Calculations with r2SCAN in VASP 6.6.1 are used to find at which biaxial strain in the (001) plane the volume per atom of CsCdF3 (cubic perovskite) equals 17.8 Å³, within 0.1 Å³. Calculations are available only at -1, 0, +1 and +2 %.

At 0 %, the first calculation gives 18.1 Å³.

The value found up to this point is too high. Stretching a crystal usually gives it more volume, so the search moves to -1 %, where the result is 17.8 Å³. This meets the target of 17.8 Å³ within the tolerance, which ends the search.